In this example we search 11 crystals of space group Cm for one with an effective electron mass of 0.26 mₑ, within 0.02 mₑ. Each candidate's effective electron mass is calculated in turn with PBEsol in VASP. The table below lists the band gap of each candidate, taken from earlier calculations.

```
candidate    band gap (eV)
Zn2GeO3               1.30
Ga5Sb2AsP2            0.33
NaAsSe2               0.67
Mg6Se5S               2.60
YSc3InN5              0.66
Zn3Cd5Se4S4           0.68
Zn2SnO3               1.24
LaSc3Bi2O9            2.28
ZnCd2Sn3O6            1.01
Mg2ZnCd2O5            0.82
ZnCd3Te4              0.71
```

In earlier results for crystals of space group Cm, the band gap and the effective electron mass mostly rise together, with a larger band gap going with a larger effective electron mass. This tells us which candidate to pick.

1. Our first calculation is for Zn3Cd5Se4S4, and it gives 0.09 mₑ.
2. Since the value is too low, we look for a larger band gap. Zn2SnO3 has 1.24 eV, and its result is 0.42 mₑ.
3. Using a linear estimate from the last two results, the target should lie at a band gap of about 0.97 eV. The nearest candidate left is ZnCd2Sn3O6, at 1.01 eV, which gives 0.19 mₑ.

It is worth pausing to see why we stop here. The guiding rule, together with what we have calculated, tells us that band gap ought to lie between 1.01 eV and 1.24 eV. When we check the remaining candidates, none of them does. The best result we obtained was for ZnCd2Sn3O6, at 0.19 mₑ, after three runs in all.